# Finding a crystal with a chosen Debye temperature among crystals of three elements

We search 9 crystals of three elements for a Debye temperature of 279.2 K, within 20.0 K, calculating one candidate at a time with r2SCAN in the unnamed plane-wave code.

Earlier calculations tell us the volume per atom of all the candidates. Let us write them down.

```
candidate	volume per atom (Å³)
Ca3VO4 (Pm-3m)	12.7
SrCuN (P6_3/mmc)	15.1
ThPd2Ge2 (I4/mmm)	18.9
In5BN6 (P31m)	13.5
InCuO2 (R-3m)	13.7
Nb6AlIr (Pm-3)	17.2
Sc2InN3 (Immm)	11.8
TaAgPt3 (Cm)	15.9
Co8BC3 (C2/m)	9.1
```

Among crystals of three elements, a larger volume per atom mostly goes with a lower Debye temperature, judging by earlier results. That guides our choice here. We begin with In5BN6 and get 451.9 K. Since we're above the target, we try Nb6AlIr, with its larger volume per atom of 17.2 Å³. It gives 410.7 K. That is too high, so we pick a crystal with a larger volume per atom: ThPd2Ge2, at 18.9 Å³, which gives 272.7 K. So this is the crystal we are looking for, and we stop after three runs.